Co3Ir (Pmm2): finding the share of Co replaced by Rh that gives the wanted mean nearest-neighbour distance

Using PBE in VASP, I searched for the share of Co replaced by Rh at which Co3Ir (Pmm2) has a mean nearest-neighbour distance of 2.65 Å, within 0.01 Å. The available runs are at 0, 33.3, 66.7 and 100 %, and computing at any other setting was not possible.

First try: 100 %, which gives 2.70 Å. With the first run at the end of the range already too high, the search could only move one way. Running 66.7 % gave 2.66 Å. That matches 2.65 Å within tolerance, so the search is done.